The task is to find, among 8 crystals that contain indium, a crystal with a maximum zone-centre phonon frequency without LO shift of 695 cm⁻¹ to within 20 cm⁻¹. Each candidate is calculated in turn with PET-OMat-S in UPET 0.3.1.

For each candidate, the mean nearest-neighbour distance has already been calculated, and these values are collected in the following table.

<table>
<tr><th>candidate</th><th>mean nearest-neighbour distance (Å)</th></tr>
<tr><td>Sc2AlIn2BN6 (Cm)</td><td>1.86</td></tr>
<tr><td>Sc4AlInN6 (C2/m)</td><td>2.18</td></tr>
<tr><td>Ga3In2SbAs4 (Cm)</td><td>2.54</td></tr>
<tr><td>AlIn2BiAs2 (Cm)</td><td>2.61</td></tr>
<tr><td>GaIn2N3 (Pm)</td><td>2.06</td></tr>
<tr><td>TiInN2 (P4/mmm)</td><td>2.23</td></tr>
<tr><td>In8Sb3As5 (Pmm2)</td><td>2.72</td></tr>
<tr><td>AlGa2In3Sb6 (C2)</td><td>2.75</td></tr>
</table>

Earlier results for crystals that contain indium show that those with a larger mean nearest-neighbour distance mostly have a lower maximum zone-centre phonon frequency without LO shift, and this guided the choice of candidates.

The first calculation, for TiInN2, yields 507 cm⁻¹.

The value falls short of the target, so the next candidate has a smaller mean nearest-neighbour distance. This is GaIn2N3, with 2.06 Å, and it gives 601 cm⁻¹.

A straight line through the last two results puts the target at a mean nearest-neighbour distance of about 1.89 Å. Of the remaining candidates, Sc2AlIn2BN6 comes closest (1.86 Å), and it gives 827 cm⁻¹.

Taken together, the results so far and the rule that guided the search place the wanted crystal at a mean nearest-neighbour distance between 1.86 Å and 2.06 Å, yet none of the candidates still untried falls in that interval. The closest result came from GaIn2N3, at 601 cm⁻¹, and the search ends here after three runs.